## The electron affinity of films that contain oxygen and the choice of one crystal to match a target

Out of 12 films that contain oxygen, the aim was to find one with an electron affinity of 4.957 eV, allowing 0.100 eV. Candidates were calculated one after another with WC in SIESTA 5.4.2. The calculations started from structures that had been relaxed with PBE. The band gap of each candidate was already known from earlier calculations and is listed below.

| candidate | crystal structure | film | band gap (eV) |
|---|---|---|---|
| HfTiO4(010) | P2_1/m | 7.3 Å | 3.4 |
| AlGaO3(0001) | R-3 | 17.9 Å | 3.5 |
| Ba2ZnMoO6(110) | Fm-3m | 8.7 Å | 1.6 |
| LiNbO3(11-20) | R3c | 10.4 Å | 3.0 |
| La2LuYO6(11-20) | P3m1 | 7.6 Å | 3.2 |
| ZnSnO3(001) | C2/m | 15.3 Å | 1.6 |
| Na2TaNbO6(11-20) | R-3 | 11.1 Å | 2.6 |
| ZrO2(100) | P4_2/nmc | 9.1 Å | 2.8 |
| YAlO3(11-20) | R-3c | 8.0 Å | 3.9 |
| Ge2N2O(010) | Cmc2_1 | 11.7 Å | 1.6 |
| HfO2(100) | P4_2/nmc | 9.0 Å | 3.2 |
| VPO4(100) | I-4 | 5.2 Å | 0.7 |

Among films that contain oxygen, earlier results showed that the electron affinity was mostly smaller where the band gap was larger. The search followed this trend. The first candidate was YAlO3(11-20), whose electron affinity came out as 2.438 eV. Since the value was below the target, the search moved to a smaller band gap with Na2TaNbO6(11-20), at 2.6 eV, which gave 3.552 eV. Treating the last two results as lying on a straight line suggested a band gap of about 1.0 eV, so VPO4(100), with 0.7 eV, was calculated next, yielding 4.971 eV. With the value inside the tolerance around the target of 4.957 eV, this crystal was the answer, found after three runs.